## Searching among crystals of space group Pm-3m for a crystal with a chosen mean nearest-neighbour distance

This search looks among 10 crystals of space group Pm-3m for a mean nearest-neighbour distance of 2.80 Å within 0.05 Å. Each candidate is calculated in turn with MS2 in GPAW 26.7.0. For all candidates the mean atomic mass is known in advance, as the table shows.

| candidate | mean atomic mass (u) |
|---|---|
| Ca3SiO | 33 |
| SrP6 | 39 |
| SrB6 | 22 |
| Ca3SnO | 51 |
| GaAl3N4 | 26 |
| Ca3PbO | 69 |
| YB6 | 22 |
| Ca3GeO | 42 |
| Te | 128 |
| Sn | 119 |

For crystals of space group Pm-3m, earlier results indicate that mean nearest-neighbour distance is mostly larger where mean atomic mass is higher. The search uses this to pick candidates.

Starting with YB6, the calculation gives 1.82 Å.

The value lies below the target. A candidate with a higher mean atomic mass is needed. Sn, at 119 u, gives 3.02 Å.

Since the result is too high, Ca3PbO is chosen next for its lower mean atomic mass of 69 u, and it gives 2.63 Å.

Closest so far is Ca3PbO, at 2.63 Å. Based on the results and the search rule, the wanted mean atomic mass lies between 69 u and 119 u, but none of the candidates still untried falls there. The search is therefore closed without a match.